I searched for the strain along [11-20] under uniaxial stress that gave MoP (WC type) a volume per atom of 14.535 Å³ within 0.010 Å³, calculating each setting with PBE in CP2K. Only the settings -3, -2, -1 and 0 % were available for runs, so I could not check anything in between.

Starting at −3 %, I got 14.460 Å³. The result so far was too low, and stretching a crystal usually gives it more volume. That pointed to −2 % as the next setting, which gave 14.538 Å³. That matched the target of 14.535 Å³ within the tolerance, so I stopped.